# Dependence of the maximum zone-centre vibration frequency of AlAs (zinc blende) on share of As replaced by P

The question addressed is at which share of As replaced by P the maximum zone-centre vibration frequency of AlAs (zinc blende) comes to 372.47 cm⁻¹, within 3.00 cm⁻¹. It is answered with PET-OMAD-S calculations in UPET 0.3.1. Runs are restricted to 0, 25, 50, 75 and 100 %.

The first run, at 100 %, gives 431.35 cm⁻¹. The first run was made at one end of the available settings, and its value was too high. Only settings on one side remain, so 50 % was run next. It gave 408.82 cm⁻¹.

The change was in the right direction but too small. A further step to 25 % is made and gives 390.88 cm⁻¹. The direction of the last step was correct, though not sufficient. At 0 %, further along, 373.87 cm⁻¹ is obtained. This lies within the tolerance of the target, and the search is stopped here.